The task is set for Al2O3 (R-3c). At which biaxial strain in the (0001) plane does its minimum direct gap come to 8.57 eV, within 0.03 eV? Calculations with HSE06@PBE in GPAW are used to answer this. Before these calculations, the structures had been relaxed with PBEsol. The runs are limited to -3, -2, -1 and 0 %.

The search is started at 0 %. The result is 7.98 eV. Too low a value was returned by the first run. That run had been made at an extreme setting. For this reason the remaining candidates all lie on one side, and -1 % is taken next. The result is 8.22 eV. A straight line through the last two results points to about -2.5 %. The closest available setting, -2 %, gives 8.40 eV. The last two runs are joined by a straight line. It meets the target at about -2.9 %. At -3 %, the nearest setting, 8.56 eV is found. With this, the tolerance is met after four runs. No further runs are made.